Which pressure gives Si5SnC6 (C2) a volume per atom of 10.33 Å³? We accept any result within 0.04 Å³. To find out, we run LDA calculations in VASP. Keep in mind that only a few settings are available. They are 0, 5, 10, 15 and 20 GPa.

At 5 GPa, the first calculation yields 10.76 Å³. The current value is too high. Here the physics helps, since pressure lowers the volume per atom. The next setting is therefore 15 GPa. It gives 10.34 Å³. We have hit the target within the tolerance. The search is over.